The task is to find the strain along [1-100] under uniaxial stress at which Si5SnC6 (R3) has a band gap of 2.34 eV, to within 0.01 eV. I use PBE in VASP for the runs. The workflow only runs at a fixed set of settings, so I can choose among -2.25, -1.5, -0.75 and 0 % and no other values.

I start at 0 %, which gives 2.41 eV. Because the first run, at the end of the range, gave a value that was too high, I could only move in one direction. I chose -1.5 % and obtained 2.26 eV. A straight line through the last two runs reaches the target at about -0.70 %. The nearest available setting is -0.75 %, which gives 2.34 eV. The search is complete after three runs, as the result falls within the tolerance.